### Titanium vacancies screened for a target defect formation energy

Among 8 titanium vacancies, the task is to find one with a defect formation energy of 4.965 eV, within 0.200 eV. The defect formation energy is calculated with PET-OMat-S in UPET, one candidate at a time.

Earlier calculations give the outward shift of the neighbours of each candidate, as listed below.

| candidate | crystal structure | defect | mean outward shift of neighbours (Å) |
|---|---|---|---|
| Ti3CN2 | C2/m | Ti vacancy (site 3 of 4), cell of 35 atoms | 0.1 |
| La2Ti2O7 | Fd-3m | Ti vacancy, cell of 43 atoms | 0.3 |
| Ti3Sn | Cu3Au type | Ti vacancy, cell of 31 atoms | 0.0 |
| Ti5CN4 | C2/m | Ti vacancy (next to 6 N), cell of 29 atoms | 0.1 |
| Ti6AgAu | Fm-3m | Ti vacancy, cell of 31 atoms | −0.1 |
| Ti3NbSi4 | Pmmm | Ti vacancy (site 3 of 3), −1.2% biaxial strain in the (001) plane, cell of 31 atoms | −0.1 |
| HfTi2CN2 | I4/mmm | Ti vacancy, cell of 29 atoms | 0.1 |
| TiSi | Cmmm | Ti vacancy, +0.8% biaxial strain in the (010) plane, cell of 31 atoms | −0.1 |

In earlier results for titanium vacancies, the outward shift of the neighbours and the defect formation energy mostly rise together, so that a larger outward shift of the neighbours tends to mean a higher defect formation energy. The candidates are picked with this in mind.

1. The first candidate is the Ti vacancy in Ti3NbSi4, and its defect formation energy comes out at 1.460 eV.
2. The result is below the target. We therefore move to a crystal with a larger outward shift of the neighbours, namely the Ti vacancy in Ti3CN2 (0.1 Å), which gives 4.876 eV.

That value is close enough to 4.965 eV, so this crystal is the one sought, found after two runs.